The task is to find the pressure at which the minimum direct gap of W4Te3S5 (Pm) reaches 0.483 eV, within 0.010 eV. LDA calculations in PySCF provide the answer. The structures are relaxed with PBE+D3(BJ) first and then used as they are. We can run calculations only at 0, 1, 2, 3 and 4 GPa.

A first calculation at 4 GPa returns 0.686 eV.

The search opens at the extreme end of the range, and the result there is too high. That leaves settings on one side only. We run 3 GPa next and obtain 0.639 eV.

A straight line through the last two runs reaches the target at about -0.3 GPa. The nearest available setting is 0 GPa, which gives 0.483 eV.

This is close enough to 0.483 eV to meet the tolerance, so no further runs follow.